**A search by band gap among crystals that contain zinc**

We search 10 crystals that contain zinc for a band gap of 1.621 eV, within 0.100 eV. The calculations use PBEsol+D3(BJ) in GPAW. One candidate is done at a time. Structures: relaxed first with r2SCAN, a separate method.

For each candidate the mean atomic mass is available in advance:

```
candidate,mean atomic mass (u)
ZnBeO2 (I-42d),27
Cu2ZnSnSe4 (I-42m),78
Ba4ZnCu2HgO8 (I4/mmm),67
ZnAlGaS4 (I-4),41
Zn6Te2Se3S (P3m1),76
ZnHgS2 (P6_3mc),83
Zn2AuGe (F-43m),100
Zn6SeS5 (P3m1),53
ZnGaSbS (R3m),72
ZnGeAsP (P-4),61
```

Earlier data on crystals that contain zinc help here. Those with a higher mean atomic mass tend to have a smaller band gap. So the mean atomic mass points to the next candidate. The first candidate is ZnGaSbS. Its band gap comes out at 0.000 eV. Too low. Next comes a crystal with a lower mean atomic mass, ZnAlGaS4 (41 u). Result: 2.809 eV. From the last two results, a straight line gives a mean atomic mass of about 54 u. The candidate Zn6SeS5, at 53 u, is nearest. It gives 1.494 eV. After three runs, no crystal was found. The wanted crystal should have a mean atomic mass from 41 u to 53 u. This follows from the results and from the rule that guided the search. None of the remaining candidates falls in that window. The nearest value came from Zn6SeS5: 1.494 eV.